Calculations with rev-vdW-DF2 in CP2K were run to find the biaxial strain in its plane that brought the work function of Nb2PdTe6 (single layer) to 4.771 eV within 0.009 eV. No runs could be made outside the settings -1.5, -0.75, 0, +0.75 and +1.5 %.

The first run, at 0 %, gave 4.811 eV. The first value was above the target. A probe at +1.5 % was made next and yielded 4.896 eV. A straight-line estimate through the last two results gave roughly -0.71 %. Rounded to the nearest available setting, -0.75 %, this yielded 4.765 eV. This was within the tolerance, and the search ended after three runs.

All runs from the steps above were collected in the table below, earliest first.

```
strain (%)  work function (eV)
0                        4.811
1.5                      4.896
-0.75                    4.765
```